## Finding the biaxial strain in the (001) plane that gives Ti5S8 (C2/m) the wanted density

The question is at which biaxial strain in the (001) plane the density of Ti5S8 (C2/m) reaches 3.37 g/cm³, within 0.01 g/cm³. We answer it with PBE calculations in CP2K 2026.2. We can only run the calculation at a fixed set of settings, namely -1.2, 0, +1.2 and +2.4 %.

At 0 %, the first calculation comes out at 3.47 g/cm³. The value so far is too high. We know that stretching a crystal usually lowers its density, so the next setting should lie on the side that corrects this. That points to +2.4 %, which gives 3.35 g/cm³. The runs at 0 % and +2.4 % lie on either side of the target. A setting in between, +1.2 %, gives 3.41 g/cm³. The search stops with no setting found. The two neighbours +1.2 % and +2.4 % bracket the target, 3.37 g/cm³, but both results are outside the tolerance. We report +2.4 % as the closest, at 3.35 g/cm³, and note that a straight line between the two results reaches the target at about +2.0 %.